Which of the crystals of space group Cm has the desired mean nearest-neighbour distance

Among 10 crystals of space group Cm, the task is to identify a crystal whose mean nearest-neighbour distance equals 2.1201 Å within 0.0300 Å. Each candidate in turn is calculated with PBEsol in VASP.

The following table gives the mean atomic mass of each candidate, which is known beforehand.

| candidate | mean atomic mass (u) |
|---|---|
| CdCu4O5 | 44.66 |
| Bi2Sb2P3Br3 | 99.41 |
| SiGe7 | 67.06 |
| Al3InO6 | 29.18 |
| IrTeS | 117.29 |
| Al8Si3C3 | 24.01 |
| Sn2SeS | 87.11 |
| Al2Ga2InN5 | 37.83 |
| AlGa4As2P3 | 54.86 |
| Cr3WMo2N6 | 51.31 |

Earlier results for crystals of space group Cm indicate that a higher mean atomic mass mostly goes together with a larger mean nearest-neighbour distance. The choice of candidates was based on this.

For Sn2SeS, the first candidate, the mean nearest-neighbour distance is 2.6759 Å. This is too high, so a crystal with a lower mean atomic mass is tried next: Al8Si3C3, whose mean atomic mass is 24.01 u. It gives 2.1124 Å. This crystal is therefore the one that was sought, found after two runs.